## Tuning the density of Lu2CoRu5B4 (Cmmm) by biaxial strain in the (010) plane

The question was at which biaxial strain in the (010) plane the density of Lu2CoRu5B4 (Cmmm) reaches 10.564 g/cm³, within 0.020 g/cm³. We answered it with AM05 calculations in SIESTA. The possible settings were -1, 0, +1 and +2 %, and runs were restricted to these.

The search began at 0 %. The result was 10.752 g/cm³. Because stretching a crystal usually lowers its density and the last result was too high, the next setting followed directly: +1 %. Its run gave 10.635 g/cm³. Drawing a straight line through the last two results put the target near +1.6 %. The closest setting we could use was +2 %. It gave 10.523 g/cm³. We found no setting that hit 10.564 g/cm³ within the tolerance. The neighbouring settings +1 % and +2 % fell on either side of it, and the closer result came from +2 %, at 10.523 g/cm³. A straight line through both results crossed the target near +1.6 %.